This search went through 10 crystals that contain indium to find one with a formation energy of −0.64 eV/atom, within 0.05 eV/atom, with the formation energy obtained for each candidate in turn from PBEsol calculations in GPAW. The following table lists the mean atomic mass, already known for each candidate.

```
candidate      structure  mean atomic mass (u)
InFe3O6               R3                 37.83
Cs2InAgBr3Cl3       Fmm2                 83.46
ScInS2          P6_3/mmc                 55.97
InBSb2               R3m                 92.29
GaInAs2              R3m                 83.60
In2Ag9Au            Cmmm                116.45
Ga5InAs6            P31m                 76.08
BaIn2CoAg           I4mm                106.75
AlIn3S4            I-42m                 62.46
LiIn2AgTe4           I-4                106.86
```

Earlier results for crystals that contain indium showed that those with a higher mean atomic mass mostly had a higher formation energy, and this guided the choice of candidates.

The search began with GaInAs2. Its formation energy was calculated as −0.23 eV/atom. With the result too high, we chose Ga5InAs6, whose mean atomic mass of 76.08 u was lower. Its calculation gave −0.28 eV/atom. Since the value was too high, the next candidate had a lower mean atomic mass. This was AlIn3S4, with a mean atomic mass of 62.46 u, and it gave −0.61 eV/atom. This was the crystal in question, found after three runs.